Among 12 point defects in crystals that contain titanium, we look for one with a change in volume per atom within 0.200 % of -1.288 %. Calculations with PBE+D3(BJ) in VASP 6.6.1 are run for one candidate at a time.

The table below lists the distance to the site's neighbours of every candidate, taken from earlier calculations.

```
candidate   crystal structure                                                             defect  mean distance to neighbours (Å)
Ti2CO2                  I-4m2                                          N-doped, cell of 25 atoms                           2.0113
Ti2TeSe2S               P-3m1                                                              25% P                           2.3844
TiPI                     P3m1                                         Si-doped, cell of 27 atoms                           2.5222
HfTi4Se10               P-3m1                                         Ta-doped, cell of 45 atoms                           2.5853
TiNbSn2S8                P3m1                                                           12.5% As                           2.6311
Hf2TiSe6                 C2/m                                                             25% In                           2.7435
ZrTiCl6                 P-31m                                                           16.7% Se                           2.4896
TiSnTe4                  P3m1                                         Sb-doped, cell of 24 atoms                           2.9697
TiSe2               CdI2 type                                                            5.56% P                           2.4203
TiSnSe4                 P-3m1  V-doped, +1% biaxial strain in the (0001) plane, cell of 24 atoms                           2.5672
TiPtSnSe6                P3m1                                         Cl-doped, cell of 36 atoms                           2.7649
HfTiTe2Se2               P3m1                                                             25% As                           2.6616
```

For point defects in crystals that contain titanium, earlier results show that distance to the site's neighbours and change in volume per atom mostly rise together: a larger distance to the site's neighbours usually means a larger change in volume per atom. The choice follows from this.

1. Our first choice is ZrTiCl6 with 16.7% Se, and its change in volume per atom is 2.791 %.
2. This is too high, so the next candidate should have a smaller distance to the site's neighbours: N-doped Ti2CO2, with 2.0113 Å. It gives -2.259 %.
3. To bring the value up, we pick a crystal whose distance to the site's neighbours is larger: Ti2TeSe2S with 25% P, at 2.3844 Å. The result is -3.182 %.
4. Contrary to expectation, the result for Ti2TeSe2S with 25% P lies further from the target. The distance to the site's neighbours is only a rough guide, and we continue. Since the value is too low, we choose TiSe2 with 5.56% P, whose distance to the site's neighbours is larger, at 2.4203 Å. Its result is -1.208 %.

Its value matches the target of -1.288 % within the tolerance, and the search stops after four runs.